This memo describes a search for the pressure at which ThBi2 (P4/nmm) has a lattice parameter a of 4.4752 Å, within 0.0030 Å. Each run is a calculation with PBEsol in the unnamed plane-wave code. Only the settings 0, 1, 2 and 4 GPa can be used for the calculations.

The first run, at 0 GPa, gives 4.5001 Å.

So far the result is too high. It is known that pressure usually shortens the lattice parameters, and this points to 2 GPa as the next setting. That run gives 4.4678 Å.

The target lies between the results at 0 GPa and 2 GPa, so the next run is at 1 GPa, between them. It gives 4.4832 Å.

The target of 4.4752 Å falls between the results of neighbouring settings 1 GPa and 2 GPa. Neither of these is within the tolerance, and there is no setting in between, so the search stops here. The closer of the two is 2 GPa, with 4.4678 Å. On a straight line between the two results, 4.4752 Å would be reached at about 1.5 GPa.